We now use the unnamed code and r2SCAN to find out at what biaxial strain in the (001) plane the band gap of ScGaSiGeO7 (P1) comes to 4.718 eV, allowing a tolerance of 0.006 eV. Each calculation has to use one of the settings listed here: -3, -2, -1 and 0 %.

We begin at -3 %, which gives 4.763 eV.

Our first run sat at one end of the range of settings, and the value it gave was too high. The only way forward is towards the other end, so we try -1 % next and obtain 4.720 eV.

This lies within the tolerance, so the search is finished after two runs.